A bulk modulus of 83.9 GPa, to within 7.0 GPa, is sought among 12 crystals of space group R3m. One candidate at a time is calculated with PET-MAD-S 1.6 in UPET. In the following table, the mean nearest-neighbour distance known from earlier calculations is shown for each candidate.

| candidate | mean nearest-neighbour distance (Å) |
|---|---|
| InBBiAs | 2.293 |
| TiNbGeC | 2.298 |
| HfMoSiN | 2.273 |
| BeSnAs2 | 2.397 |
| GaB4N5 | 1.571 |
| TlBiTeSe | 3.094 |
| Zn3BeSeS3 | 2.261 |
| MgGeN2 | 1.873 |
| In5As3P2 | 2.590 |
| CaScAgN2 | 2.227 |
| TiWC | 2.103 |
| Zn2Cd2HgS5 | 2.431 |

Earlier results for crystals of space group R3m show that a larger mean nearest-neighbour distance mostly goes with a lower bulk modulus. This is used to guide the choice of candidates.

The first candidate is In5As3P2, and its bulk modulus comes out as 59.3 GPa. As the value lies below the target, BeSnAs2 is selected, having a smaller mean nearest-neighbour distance of 2.397 Å. It gives 61.8 GPa. The value falls short of the target. Next, InBBiAs is chosen for its smaller mean nearest-neighbour distance (2.293 Å), and 59.1 GPa is obtained. The result for InBBiAs moved away from the target, contrary to the rule of thumb, so the mean nearest-neighbour distance is evidently not the only factor. The search is continued. Since the result is too low, a smaller mean nearest-neighbour distance is required. The candidate CaScAgN2 (2.227 Å) gives 86.2 GPa. The target, 83.9 GPa, is met by this crystal, which is therefore the one sought.